The question was which of 13 crystals that contain yttrium had an effective electron mass of 0.66 mₑ, within 0.06 mₑ. The effective electron mass was calculated for one candidate at a time with r2SCAN in VASP.

Below, each candidate is listed with its minimum direct gap, taken from earlier calculations.

```
candidate      structure  minimum direct gap (eV)
Y2ScInN4             R3m                     1.89
YSc2AlN4            R-3m                     1.69
YVNi2Sn2             R3m                     0.82
Y2Zr2O7            Fd-3m                     3.40
Ca2YNbO6              Cc                     3.89
YScGaN3             C2/m                     1.50
YGaN2               R-3m                     2.38
Y2MgTe4            P-6m2                     1.36
YScB2O6              R-3                     5.17
Ba4Y2ScInSe10         Cm                     1.89
LaYSc2O6           P-3m1                     3.70
YInN2               C2/m                     1.84
KYMgH6              P3m1                     2.78
```

In earlier results for crystals that contain yttrium, those with a larger minimum direct gap tended to have a larger effective electron mass. Candidates were chosen with this in mind.

The first candidate was Y2ScInN4, whose effective electron mass came out as 0.40 mₑ.

A candidate with a larger minimum direct gap was needed because the result was too low. YGaN2, with 2.38 eV, gave 0.43 mₑ.

To raise the value, KYMgH6 was calculated next, its minimum direct gap being 2.78 eV and thus larger. The result was 0.62 mₑ.

This crystal matched the target of 0.66 mₑ, and the search was ended after three runs.